We look among 10 crystals that contain fluorine for a band gap of 12.957 eV, within 0.300 eV. The band gap is computed for a single candidate at a time, using GLLB-SC in GPAW. The structures themselves were not relaxed here. That was done before, with LDA. The mean atomic mass of every candidate is already known. The table lists it.

\begin{tabular}{lrr}
\hline
candidate & structure & mean atomic mass (u) \\
\hline
Sr2CaF6 & P-3m1 & 36.59 \\
Y2BrNF2 & P-6m2 & 51.62 \\
CdF2 & fluorite & 50.14 \\
NaYF4 & R-3m & 31.31 \\
K2SiF6 & Fm-3m & 24.47 \\
CaClF & half-Heusler & 31.51 \\
MgF2 & rutile & 20.77 \\
PbClF & half-Heusler & 87.22 \\
Cs2HfF6 & P-3m1 & 62.03 \\
BaCdPF & P4/nmm & 74.93 \\
\hline
\end{tabular}

A rule of thumb guides the next pick. In earlier results for crystals that contain fluorine, those with a higher mean atomic mass mostly have a smaller band gap.

We start with BaCdPF. The result is 1.967 eV. That is too low. So the next crystal should have a lower mean atomic mass. We pick MgF2, with 20.77 u. It gives 13.016 eV. The result is within the tolerance of the target value. This crystal is the answer.